In4Se3S (P3m1): biaxial strain in the (0001) plane needed for a chosen density

The question is at which biaxial strain in the (0001) plane the density of In4Se3S (P3m1) comes to 5.23 g/cm³, within 0.01 g/cm³. It is settled by PET-MAD-S 1.6+D3(BJ) calculations run in UPET. We can run at -1.5, -0.75, 0, +0.75 and +1.5 %, nothing in between.

Starting at 0 %: 5.28 g/cm³.

Current result too high, and stretching a crystal usually lowers its density, so the search moves to +0.75 %. Result: 5.23 g/cm³.

Close enough to 5.23 g/cm³, and the search stops here.